## Search over share of Al replaced by Zn for a target lattice parameter c of ZrAl3 (I4/mmm)

The question here is at which share of Al replaced by Zn the lattice parameter c of ZrAl3 (I4/mmm) comes within 0.0090 Å of 17.0360 Å. I answered it with r2SCAN calculations in VASP. The answer has to come from runs at 0, 3.33, 8.33 and 16.67 %, as I cannot run at any other setting.

At 3.33 %, the first run gives 17.1995 Å. This is above the target. To learn which way to go, I made a second run at 8.33 % and obtained 17.1625 Å. The change went the right way but fell short. Going further, to 16.67 %, gives 17.0414 Å. I accepted this value, since it lies within the tolerance, and made no further runs.

The runs described above are listed below in chronological order.

| share replaced (%) | c (Å) |
|---|---|
| 3.33 | 17.1995 |
| 8.33 | 17.1625 |
| 16.67 | 17.0414 |